At which biaxial strain in the (001) plane does the density of CsRbO (half-Heusler) come to 4.87 g/cm³ within 0.01 g/cm³? This was determined from a series of PBEsol calculations performed with ABINIT. Runs are available at -1.5, -1, -0.5 and 0 % and at no other settings.

A calculation at 0 % gives a value of 4.79 g/cm³. Because stretching a crystal usually lowers its density, a result that is too low points towards −1 %. The calculation at that setting gives 4.88 g/cm³. As this falls within the tolerance, the search stops, having taken two runs in total. An interpolation of the results places the exact target of 4.87 g/cm³ at about −0.889 %.